Calculations with PBE, performed with the unnamed code, are used to establish at which biaxial strain in the (001) plane the volume per atom of Sn2Pb4TeSeS4 (Amm2) comes to 29.83 Å³ within 0.02 Å³. The settings open to calculation are restricted to -0.5, 0, +0.5 and +1 %.

The search is begun at 0 %, where 29.61 Å³ is obtained. Because the current result is too low and stretching a crystal usually gives it more volume, the search proceeds to +1 %. The value found there is 29.83 Å³. This value lies within the tolerance of the target, so the search is concluded after two runs.